**A search over pressure for a chosen Fermi velocity of TiNbSiC (R3m)**

For TiNbSiC (R3m), the question was at which pressure its Fermi velocity would equal 4.235 ×10⁵ m/s, to within 0.009 ×10⁵ m/s. Runs with PBE in VASP were made to answer it. Only the settings 0, 2.5, 5 and 10 GPa were available for the runs.

At 2.5 GPa, the first run gave 4.112 ×10⁵ m/s.

The value was too low. Since one run alone did not show which way to go, a second run followed at 10 GPa, giving 4.241 ×10⁵ m/s.

That value was close enough to 4.235 ×10⁵ m/s, and no further runs were made. In total the search took two runs.

Between the runs, an interpolation gave about 9.65 GPa as the setting for exactly 4.235 ×10⁵ m/s.